Candidates among crystals that contain iodine for a chosen electronic permittivity

The aim is to find which of 10 crystals that contain iodine has an electronic permittivity of 2.92, to within 0.10. The electronic permittivity is calculated for one candidate at a time with PBE+D3(BJ) in VASP 6.6.1.

Each candidate's band gap is already known from earlier work and is given in the table below.

```
candidate  structure  band gap (eV)
Sn3PbI8        P-3m1           1.78
GaSbI3Cl3         P3           1.71
SnPbI4          P2/m           1.88
NaI         P6_3/mmc           3.61
Ag2ICl          P4mm           1.27
NaI        rock salt           3.80
BiI3            C2/m           2.30
LuScI2O2        P4mm           2.08
Be2AsI          P3m1           1.24
BaI2       CdI2 type           3.48
```

Earlier results for crystals that contain iodine show that those with a larger band gap mostly have a lower electronic permittivity, which guides the choice of candidate.

The search starts with GaSbI3Cl3, which gives 5.22.

Since this lies above the target, the next candidate is NaI (P6_3/mmc), with a larger band gap of 3.61 eV. It gives 2.86.

That matches the target of 2.92, and the search stops after two runs.